### Searching among films with (010) faces for a given electron affinity

Which of the 9 films with (010) faces has an electron affinity of 4.90 eV, within 0.09 eV? We calculate the electron affinity of one candidate after another with PBEsol in Quantum ESPRESSO.

The following table gives the band gap of every candidate, as found in earlier calculations.

| candidate | crystal structure | film | band gap (eV) |
|---|---|---|---|
| AlBN2(010) | Cm | 6.7 Å | 2.06 |
| Hg4TeSeS2(010) | Cm | 4.3 Å | 1.21 |
| Ca2ZrSnS6(010) | P2_1/c | 14.0 Å | 0.90 |
| Al2GaInN4(010) | Cm | 6.4 Å | 1.60 |
| Ba2LaSbO6(010) | C2/m | 9.1 Å | 2.06 |
| Na2SO4(010) | Fddd | 9.8 Å | 4.47 |
| AlGaInN3(010) | Cm | 14.7 Å | 1.23 |
| MgZn2CdTe4(010) | Cm | 6.6 Å | 1.66 |
| ZrTiS4(010) | P2_1/m | 5.5 Å | 0.50 |

Since earlier results for films with (010) faces show that a larger band gap mostly comes with a smaller electron affinity, we choose the next candidate with this in mind.

We start with MgZn2CdTe4(010) and obtain an electron affinity of 3.66 eV. That is too low, so the next candidate should have a smaller band gap: ZrTiS4(010), with 0.50 eV, which gives 5.64 eV. A straight line through the last two results puts the target at a band gap of about 0.93 eV. Of the candidates left, Ca2ZrSnS6(010) comes nearest with 0.90 eV, and it gives 5.18 eV. A linear estimate based on the last two results gives a band gap of about 1.14 eV, and Hg4TeSeS2(010), with 1.21 eV, is closest among the remaining candidates. Its result is 4.12 eV. After four runs, the search stops without finding the crystal it was meant to find. The rule behind the search and the values obtained so far place the wanted band gap between 0.90 eV and 1.21 eV, but no remaining candidate has a band gap in that range. Of the crystals computed, Ca2ZrSnS6(010) came closest, with 5.18 eV.